The biaxial strain in the (001) plane required for a prescribed band gap in ZrTi3O8 (Pm)

At which biaxial strain in the (001) plane does ZrTi3O8 (Pm) attain a band gap of 3.054 eV within 0.010 eV? I address this question with PBEsol in GPAW. The settings available to me were -2.4, -1.6, -0.8 and 0 %, and I have no results in between.

At 0 %, the first calculation yields 2.954 eV.

I began at an extreme of the setting range and obtained a value below the target. That left settings on one side only, and I continued with -0.8 %, which yielded 3.048 eV.

This matches the target of 3.054 eV within the tolerance, so I stopped the search after two runs.